For MgZn3Se3S (Pm), we look for the biaxial strain in the (001) plane that gives an in-plane stress of −0.62 GPa (within 0.10 GPa). Calculations with MACE-MPA-0 in MACE will tell us. Keep in mind that we cannot pick any setting we like. Runs exist for -2, -1, +1 and +2 % and nothing else.

The first run is at +1 %. It gives 0.63 GPa.

We are too high at the moment. Recall that more stretching needs more tensile stress. This points us to −1 %, which gives −0.67 GPa.

That is within the tolerance, so the search ends.

We can go one step further on paper. Interpolating between runs, −0.62 GPa exactly would come at about −0.92 %.